One candidate at a time, r2SCAN calculations in the unnamed code give the shear modulus of 10 crystals of four elements, until one reaches 19.67 GPa within 4.00 GPa.

Previous calculations supply the following values of volume per atom:

\begin{tabular}{lr}
\hline
candidate & volume per atom (Å³) \\
\hline
Ta2MoCN2 (Amm2) & 11.336 \\
Sr2GaSbO6 (P4/mmm) & 12.369 \\
K4IBr2Cl (I4/mmm) & 32.651 \\
Mg2ZnCdO4 (P3m1) & 12.859 \\
CaInAsSe (R3m) & 31.869 \\
Sc2AlInO6 (R3) & 11.079 \\
Al4Co2CuRu (I4/mmm) & 12.182 \\
CsRbPb2I6 (Pmn2\_1) & 45.424 \\
GaAgPtRu (F-43m) & 14.903 \\
Zn2Cd3Hg3Se8 (Cmm2) & 27.425 \\
\hline
\end{tabular}

Previous work on crystals of four elements shows that their volumes per atom and shear moduli mostly move in opposite directions, which guides the selection. First comes CsRbPb2I6, whose shear modulus is 6.28 GPa. Too low. The next candidate should have a smaller volume per atom, so we take K4IBr2Cl (32.651 Å³). Its result is 9.39 GPa. The last value is too low. A smaller volume per atom points to Zn2Cd3Hg3Se8, at 27.425 Å³, which gives 17.31 GPa. This crystal is therefore the one sought, and the search ends after three runs.